### Adjusting the biaxial strain in the (0001) plane to reach a target band gap in WS2 (R3m)

The task is to find the biaxial strain in the (0001) plane at which WS2 (R3m) has a band gap of 1.680 eV, within 0.020 eV. For this, calculations are made with HSE06+D3(BJ) in VASP 6.6.1. A different method, rev-vdW-DF2, had been used to relax the crystal structures before these calculations were made. It should be kept in mind that runs are possible at -2.4, -1.2, 0, +1.2 and +2.4 % and at no other settings.

First, the calculation is run at 0 %, giving 1.569 eV.

Since the value is too low and the right direction is not yet known, a second run is made at -1.2 %. This gives 1.615 eV.

A straight line through the last two runs reaches the target at about -2.9 %. The nearest setting available is -2.4 %, where 1.672 eV is obtained.

This is within the tolerance, so the search is complete.